Here the question is which of 10 crystals of two elements gives a transverse speed of sound of 3.018 km/s. A deviation of 0.200 km/s is allowed. The transverse speed of sound is calculated candidate by candidate, using PBEsol in the unnamed code.

Earlier calculations give the mean nearest-neighbour distance of each candidate. The table lists them.

| candidate | structure | mean nearest-neighbour distance (Å) |
|---|---|---|
| SbAs3 | Pm | 2.5760 |
| TiIr7 | Fm-3m | 2.7087 |
| OsP2 | Pnnm | 2.2749 |
| CdS | rock salt | 2.6986 |
| CoPb2 | I4/mcm | 2.8140 |
| VB2 | P6/mmm | 1.9069 |
| MgO | rock salt | 2.1071 |
| MnTe | Cmc2_1 | 2.6536 |
| Si13Ge | R3 | 2.3540 |
| TiRh7 | Fm-3m | 2.6786 |

Among crystals of two elements, a larger mean nearest-neighbour distance mostly goes with a lower transverse speed of sound. Earlier results show this. We use it to pick the next candidate.

Start with CoPb2. The calculation gives 1.679 km/s. The value is too low. The next crystal, SbAs3, has a smaller mean nearest-neighbour distance: 2.5760 Å. It gives 2.188 km/s. A linear estimate from the last two results gives a mean nearest-neighbour distance of about 2.1879 Å. MgO is nearest among those left. Its mean nearest-neighbour distance is 2.1071 Å, and it gives 5.925 km/s. That is too high. So the next crystal should have a larger mean nearest-neighbour distance. The choice is Si13Ge, with a mean nearest-neighbour distance of 2.3540 Å. It gives 4.868 km/s. Consider where the search now stands. Judging by the results and the search rule, the wanted mean nearest-neighbour distance lies between 2.3540 Å and 2.5760 Å. Every candidate still untried falls outside this interval. The best result so far is that of SbAs3. It reached 2.188 km/s. The search therefore closes without a match.